The question is at which strain along [001] under uniaxial stress the uniaxial stress of GaInO3 (Cm) reaches 1.44 GPa, within 0.10 GPa. Calculations with CHGNet 0.3.0 in the chgnet package answer it. Calculations are available only at -1.6, -0.8, +0.8 and +1.6 %.

The first run, at -0.8 %, gives -0.99 GPa.

The value so far is too low. Since more stretching needs more tensile stress, the next setting is +1.6 %, which gives 1.44 GPa.

This lies within the tolerance, and the search ends after two runs.